We sought the strain along [100] under uniaxial stress at which the volume per atom of VSeO (Cmmm) reaches 13.701 Å³, within 0.010 Å³, using PBEsol calculations in Quantum ESPRESSO 7.5. Runs can be carried out only at -3.6, -2.4, -1.2 and 0 %, with no intermediate settings.

The first run, at 0 %, gives 13.905 Å³.

With the current value too high, the choice of the next setting follows from the fact that stretching a crystal usually gives it more volume. Accordingly, -1.2 % is calculated next and yields 13.817 Å³.

A straight line through the last two runs reaches the target at about -2.8 %. The nearest available setting is -2.4 %, which gives 13.747 Å³.

From a straight line through the last two points, the target should lie at roughly -3.2 %. The run at -3.6 %, the nearest setting available, yields 13.700 Å³.

The result lies close enough to 13.701 Å³ to fall within the tolerance, and no further runs are needed.